## Biaxial strain in the (001) plane required for a target volume per atom in NdSiGe (Imma)

At which biaxial strain in the (001) plane does the volume per atom of NdSiGe (Imma) reach 21.47 Å³, within 0.06 Å³? Calculations with PBE in VASP answer this. Runs are available only at -4.5, -3, -1.5 and 0 %.

The first run, at -3 %, gives 21.31 Å³.
It is known that stretching a crystal usually gives it more volume. The value so far being too low, 0 % was chosen next and gave 21.77 Å³.
A straight line through the last two runs reaches the target at about -2.0 %. The nearest available setting, -1.5 %, gives 21.61 Å³.
The search ends without a match. The target of 21.47 Å³ lies between the results for -3 % and -1.5 %, which are adjacent settings. Neither is within the tolerance. The nearer one is -1.5 %, with 21.61 Å³, and linear interpolation puts the target at about -2.2 %.